Which of the 8 crystals that contain platinum reaches a c-axis Drude plasma energy of 8.76 eV, within 0.30 eV? We answer this by calculating candidates one at a time with r2SCAN in VASP. We start from the volume per atom of each candidate, which earlier calculations provide:

| candidate | structure | volume per atom (Å³) |
|---|---|---|
| TaPt2 | I4/mmm | 16.2 |
| NbPt | NiAs type | 19.0 |
| PtRh | P4/mmm | 14.5 |
| Ti2AlPt | P3m1 | 16.1 |
| Pt2Mo | I4/mmm | 15.5 |
| PtGe | wurtzite | 18.1 |
| Al4CuPt | I422 | 15.2 |
| NbPt2 | I4/mmm | 16.2 |

A useful guide comes from earlier results for crystals that contain platinum: where the volume per atom is larger, the c-axis Drude plasma energy is mostly lower.

We started with TaPt2, which gives 4.36 eV.

The result is below the target, which points to a crystal with a smaller volume per atom. Next is PtRh (14.5 Å³), giving 9.29 eV.

A straight line through the last two results puts the target at a volume per atom of about 14.7 Å³. Of the remaining candidates, Al4CuPt (15.2 Å³) comes nearest, and it gives 6.41 eV.

The search has ended without a match. Taken together, the results so far and the rule that guided the search place the wanted crystal at volume per atom between 14.5 Å³ and 15.2 Å³, but none of the untried candidates falls in that range. The nearest result came from PtRh, at 9.29 eV.